### Exercise: the volume per atom of NbCoRu (Imma) as a function of the biaxial strain in the (100) plane

The task in this exercise is to find the biaxial strain in the (100) plane that brings the volume per atom of NbCoRu (Imma) to 14.338 Å³, to within 0.030 Å³, using PET-OMat-S as implemented in UPET 0.3.1. Calculations are available only at the following settings: -2, -1, 0, +1 and +2 %.

Starting at 0 %, the calculation yields 14.205 Å³.

So far the result is too low. We know that stretching a crystal usually gives it more volume. Following that, the next run uses +1 % and yields 14.340 Å³. We have reached the target of 14.338 Å³ within the tolerance, so we stop.